Which pressure brings the volume per atom of Zr3Al (Cu3Au type) to 20.0 Å³ within 0.1 Å³? PBEsol runs in the unnamed plane-wave code decide it. Runs are possible only at 0, 2, 4, 6 and 8 GPa.

At 0 GPa the result is 20.3 Å³. The result so far is too high, and pressure lowers the volume per atom. 4 GPa is therefore next and gives 19.6 Å³. A straight line through the last two results points to about 1.7 GPa. 2 GPa is the nearest setting and gives 19.9 Å³. 2 GPa meets the target: 19.9 Å³, against 20.0 Å³, after three runs.